Identifying a crystal with a specified density among crystals of three elements

The aim is to find which of 11 crystals of three elements has a density of 6.6 g/cm³, within 0.1 g/cm³. The density is calculated for one candidate at a time with rev-vdW-DF2 in CP2K.

The table lists the mean atomic mass of the candidates, which is already available.

```
candidate	structure	mean atomic mass (u)
HfTa2C3	I4/mmm	96.07
Si4Sb3Br3	P2_1/m	71.73
BaCuP	P6_3/mmc	77.28
BaMg2Sb2	P-3m1	85.89
Al4Sb3N	P-43m	60.90
Al5InAs6	P3m1	58.27
Zr2SiN3	P-3m1	42.09
Si3Sn4C	Pm	71.39
Si5Ge2C3	P3m1	32.17
TlSbSe2	R-3m	121.02
In3As2P	C222	87.55
```

For crystals of three elements, earlier results indicate that the density is mostly higher when the mean atomic mass is higher. This rule guided the next choice.

For the first candidate, TlSbSe2, the result is 6.9 g/cm³. The value is above the target, and HfTa2C3, with a lower mean atomic mass of 96.07 u, is tried next. It gives 14.0 g/cm³. For HfTa2C3, the result moved away from the target despite the rule of thumb. This indicates that mean atomic mass alone is not decisive. Because the result is too high, Zr2SiN3 is calculated next, as its mean atomic mass of 42.09 u is lower. It gives 6.6 g/cm³. The result matches the target of 6.6 g/cm³, so this is the crystal sought. The search took three runs.